The aim is to find, by calculation with PBE in SIESTA 5.4.2, the biaxial strain in the (001) plane for which the volume per atom of HfIn2GeO7 (Cm) equals 14.56 Å³ within 0.04 Å³. Calculations are available at -3, -1.5, 0, +1.5 and +3 % and at no other settings.

Starting at 0 % gives a value of 14.75 Å³.

The value so far is too high. Since stretching a crystal usually gives it more volume, the next setting is −1.5 %, which gives 14.54 Å³. This lies within the tolerance of the target, and the search ends after two runs.